The question here is which of 12 crystals of space group R-3c has a density of 4.581 g/cm³, within 0.100 g/cm³. The density is calculated with r2SCAN in VASP 6.6.1, one candidate at a time. For each candidate, the mean atomic mass is known in advance, as listed here.

| candidate | mean atomic mass (u) |
|---|---|
| SrZrO3 | 45.4 |
| LaVO3 | 47.6 |
| Y2Se3 | 82.9 |
| AlInO3 | 38.0 |
| Ti2O3 | 28.7 |
| Lu2Te3 | 146.5 |
| ScF3 | 25.5 |
| CrF3 | 27.2 |
| Cs6Br4O | 103.0 |
| TiBO3 | 21.3 |
| LaCrS3 | 57.4 |
| Hf3N2 | 112.7 |

For crystals of space group R-3c, a higher mean atomic mass mostly goes with a higher density, as earlier results show. We use this to choose among the candidates.

A first calculation for Lu2Te3 yields a density of 7.186 g/cm³.

This is too high, so we turn to a crystal with a lower mean atomic mass: Hf3N2, with 112.7 u. It gives 13.632 g/cm³.

The result for Hf3N2 moved away from the target, against the rule of thumb, so the mean atomic mass is evidently not all that matters. Since the result is too high, we move to TiBO3, whose mean atomic mass of 21.3 u is lower. Its result is 3.777 g/cm³.

A straight line through the last two results puts the target at a mean atomic mass of about 28.8 u. Of the remaining candidates, Ti2O3 comes nearest with 28.7 u, and it gives 4.606 g/cm³.

This is the crystal we wanted, and the search ended after four runs.